## Adjustment of biaxial strain in the (001) plane to set the volume per atom of TiO2 (Pbca)

Target: volume per atom of TiO2 (Pbca) equal to 11.341 Å³ ± 0.020 Å³, varying the biaxial strain in the (001) plane. Method: MACE-MPA-0, run in MACE 0.3.16. Runs can be performed at -1.2, 0, +1.2 and +2.4 %, and at no other setting.

The search begins at 0 %, where the value obtained is 11.075 Å³. Present result: too low. Relevant relation: stretching a crystal usually gives it more volume. Next setting: +1.2 %. Result at +1.2 %: 11.212 Å³.

The linear estimate based on the last two runs is +2.3 %. At +2.4 %, the nearest setting available, the result is 11.344 Å³. With this result the target of 11.341 Å³ is reached within the tolerance, and the search stops.